At which pressure does the density of Mn2FeSnC (P4/mmm) come to 8.60 g/cm³, within 0.02 g/cm³? We settle this by calculations with PBE in VASP. Calculations are available only at the following settings: 0, 2, 4 and 8 GPa.

The search opens with a run at 8 GPa, which gives 8.75 g/cm³. The value so far is too high. Since pressure raises the density, the next setting to try is 4 GPa, which gives 8.60 g/cm³. This is within the tolerance, so the search ends here after two runs.